### Al2Ru (Fddd): share of Al replaced by Si required for a given lattice parameter b

We look for the share of Al replaced by Si at which Al2Ru (Fddd) has a lattice parameter b of 7.9793 Å, within 0.0006 Å. The runs use r2SCAN in the unnamed code. The calculations are restricted to the settings 0, 3.12, 6.25 and 25 %.

Starting at 6.25 % gives 7.9766 Å. Too low, direction unknown. Second run at 25 %: 7.9652 Å.

A line through the last two points meets the target at about 1.8 %. The run at 3.12 %, the nearest setting, yields 7.9778 Å. The linear estimate from the last two runs is about 0.5 %. The next run is at the nearest setting, 0 %, and gives 7.9792 Å. The deviation from the target 7.9793 Å is within the tolerance. The search ends here.